Finding the biaxial strain in the (001) plane that gives RuOsB4 (Pmm2) the right strain normal to the plane

The aim here is to find the biaxial strain in the (001) plane at which the strain normal to the plane of RuOsB4 (Pmm2) reaches 0.7 %, within 0.1 %. Calculations with MACE-MPA-0 in MACE 0.3.16 provide the answer. Runs are available at -2, -1, +1 and +2 % and at no other settings.

A first calculation at -2 % yields 1.1 %.

It is known that a crystal that is stretched in a plane usually gets thinner across it. Since the value found so far is too high, the search shifts accordingly to +1 %, where the result is -0.5 %.

A linear estimate from the last two runs points to roughly -1.2 %, so the next run uses the nearest available setting, -1 %, and yields 0.5 %.

No available setting delivers the target of 0.7 % within the tolerance. It lies between the results of the neighbouring settings -2 % and -1 %, of which -1 % is closer at 0.5 %. Drawing a straight line between those two results suggests the target would be met at around -1.3 %.